# Looking for the strain along [111] under uniaxial stress that gives GaAs (zinc blende) the wanted density

We want the density of GaAs (zinc blende) at 5.243 g/cm³, within 0.005 g/cm³, and need the strain along [111] under uniaxial stress that gets us there. Method: bond-order, program: LAMMPS. The available settings are limited to -1, 0, +1 and +2 %, and the answer must be sought among these.

Starting point +1 %, result 5.259 g/cm³.
With the value too high and knowing that stretching a crystal usually lowers its density, we step over to +2 %. That run gives 5.232 g/cm³.
The target of 5.243 g/cm³ falls between the results for +1 % and +2 %, two neighbouring settings, but neither is within the tolerance. The closest is +2 %, at 5.232 g/cm³. A straight line between the two results reaches 5.243 g/cm³ at about +1.6 %.